To find a crystal with an ionisation energy of 4.92 eV (within 0.10 eV) among 13 films with (010) faces, I ran PBE calculations in CP2K, one candidate after another.

Here are the band gaps of the candidates, as known from previous calculations:

```
candidate        crystal structure    film  band gap (eV)
Ba2PdO3(010)                  Immm   8.3 Å            0.2
Zn6Se5S(010)                    Cm  18.1 Å            1.6
Sb2Te2Se(010)                   Cm   4.2 Å            1.4
Ge2TeS(010)                     Cm   8.1 Å            1.0
KCdCl3(010)                   Pnma   4.1 Å            4.2
SiGeN2O(010)                    Cc   5.7 Å            1.9
AlGaIn2Sb4(010)                 Cm  11.4 Å            0.6
Li2PdO2(010)                  Immm   3.8 Å            1.2
ZrWN2O2(010)                    Pc  10.2 Å            2.1
ZrGeO4(010)                   Cmmm  16.9 Å            0.8
Zn5Te2SeS2(010)               Imm2   6.2 Å            1.4
ZrHf2TiO8(010)                Cmm2   6.8 Å            3.4
HfO2(010)                   Pca2_1  10.1 Å            3.7
```

Among films with (010) faces, a larger band gap usually goes with a higher ionisation energy, at least in earlier results. That steered which candidates I picked.

1. ZrHf2TiO8(010) was calculated first and gave an ionisation energy of 7.37 eV.
2. Being above the target, this pointed towards a smaller band gap, so I took Sb2Te2Se(010) next, with a band gap of 1.4 eV, and got 4.96 eV.

This crystal fits the target, so no further candidates needed checking.